At what pressure does the mean nearest-neighbour distance of MoSeS (R3m) reach 2.4298 Å, within 0.0007 Å? We answer this with calculations using PBE+D3(BJ) in VASP. Only the following settings are available for runs: 0, 1, 2, 3 and 4 GPa.

A first calculation at 0 GPa yields 2.4439 Å. Here pressure usually brings the atoms closer together. With the value so far too high, that places the next run at 1 GPa, and the result there is 2.4400 Å.

Drawing a straight line through the last two results, we expect the target near 3.6 GPa. We run at 4 GPa, the closest setting available, and obtain 2.4295 Å. This result is close enough to the target of 2.4298 Å, and we stop here after three runs.